Which of 13 crystals of three elements has a volume per atom of 6.942 Å³, within 0.500 Å³? We calculated the volume per atom with PBEsol in VASP 6.6.1, one candidate at a time.

Below, each candidate is listed together with its known mean atomic mass.

```
candidate,structure,mean atomic mass (u)
ZnIrP2,R3m,80
Ti2SiC,R-3m,34
Hg2Pb3Te5,C2/m,166
V2NiS4,C2/m,41
Si3C3N8,R-3m,17
HgSiO3,C2/m,55
CaVO3,Cmcm,28
Cr3NiSb4,P-3m1,88
GaCuO2,Cmc2_1,41
BaHfS3,I4/mcm,82
LuVGe4,F222,86
NiPt2Os,P4/mmm,160
TaSnC2,P-4m2,81
```

Earlier results for crystals of three elements show that those with a higher mean atomic mass mostly have a larger volume per atom. This trend was used to guide the choice among the candidates. We began with GaCuO2, for which the volume per atom is 11.408 Å³. Since the result is too high, Si3C3N8, whose mean atomic mass is lower at 17 u, was calculated next, giving 6.764 Å³. This crystal thus satisfies the target of 6.942 Å³ within the tolerance and is the one sought.